## Pressure needed for a given basal-plane Drude plasma energy of NbSiAs (P4/nmm)

This search looks for the pressure at which NbSiAs (P4/nmm) has a basal-plane Drude plasma energy of 2.128 eV, within 0.007 eV. Each run uses PBEsol in the unnamed code. Runs are available only at 0, 2, 4 and 6 GPa.

The first setting is 6 GPa. It gives 2.269 eV. The starting setting was the most extreme one available. Its value exceeded the target. Settings on the far side do not exist, so the search moved the other way. With 4 GPa, the value is 2.240 eV. The direction was right, and the step was too small. At 2 GPa, further on, the result is 2.194 eV. A straight line through the last two runs reaches the target at about −0.9 GPa. The nearest available setting is 0 GPa. It gives 2.126 eV. This is within the tolerance of the target, so the search stops.